We look for the biaxial strain in its plane at which the effective electron mass of HfTiS6 (single layer) reaches 0.57 mₑ, within 0.01 mₑ, and answer this with PBEsol calculations in VASP. At present the workflow accepts just the settings -1, 0, +1 and +2 %.

We begin with a run at -1 %, which gives 0.49 mₑ. At the outermost setting the first run gives a value that is too low. The remaining candidates all lie on one side, and the next run, with 0 %, gives 0.52 mₑ. A straight line through the last two runs reaches the target at about +1.7 %. The nearest available setting is +2 %, and it gives 0.61 mₑ. A linear estimate from the last two runs puts the target near +1.1 %. We run the nearest available setting, +1 %, and get 0.57 mₑ. This lies within the tolerance, and the search closes after four runs.

The following table collects every run from the steps above in the order we carried them out.

| strain (%) | electron mass (mₑ) |
|---|---|
| -1 | 0.49 |
| 0 | 0.52 |
| 2 | 0.61 |
| 1 | 0.57 |